A search of crystals of space group P4/mmm that contain ruthenium for a given Young's modulus

We seek, among 12 crystals of space group P4/mmm that contain ruthenium, a crystal whose Young's modulus is 154 GPa to within 6 GPa. Each candidate is calculated in turn using PET-MAD-S 1.6 in UPET 0.3.1. Earlier calculations give the following values of formation energy for the candidates.

| candidate | formation energy (eV/atom) |
|---|---|
| NbPtRu2 | −0.4458 |
| TiRu2W | −0.3328 |
| TiCuRu2 | −0.1805 |
| Al2PtRu | −1.0041 |
| Al3CuRu2 | −0.6431 |
| Cu2RuMo | 0.3409 |
| TaAlRu2 | −0.7355 |
| TiInRu2 | −0.4543 |
| In2Ru | −0.1836 |
| TiNbRu2 | −0.5470 |
| Ti2RuMo | −0.4703 |
| NbAlRu2 | −0.6340 |

In earlier results for crystals of space group P4/mmm that contain ruthenium, crystals with a higher formation energy mostly have a lower Young's modulus. This rule, which applies to crystals of space group P4/mmm that contain ruthenium, directs the search. A first calculation, for TaAlRu2, yields a Young's modulus of 300 GPa. This result is too high. A crystal with a higher formation energy is tried next. That is TiCuRu2, with a formation energy of −0.1805 eV/atom. It gives 154 GPa. The search therefore ends with this crystal.